We determine at what biaxial strain in the (010) plane the volume per atom of Zr2TiN3 (P2_1/m) comes to 10.85 Å³ within a tolerance of 0.03 Å³. The calculations are carried out with PBEsol in VASP. Runs are available at -2, -1, 0, +1 and +2 % and at no other setting.

A first calculation at 0 % gives a value of 11.01 Å³.

As the current result is too high and stretching a crystal usually gives it more volume, the search continues on the side this indicates, with −2 %. That run gives 10.73 Å³.

A straight line through the last two runs reaches the target at about −1.1 %. The nearest available setting is −1 %, and there the calculation gives 10.87 Å³.

The result therefore agrees with the target of 10.85 Å³ within the tolerance, and no further runs are needed.

The runs described above are listed in the table below in the order in which they were carried out.

```
strain (%)  volume per atom (Å³)
0                          11.01
−2                         10.73
−1                         10.87
```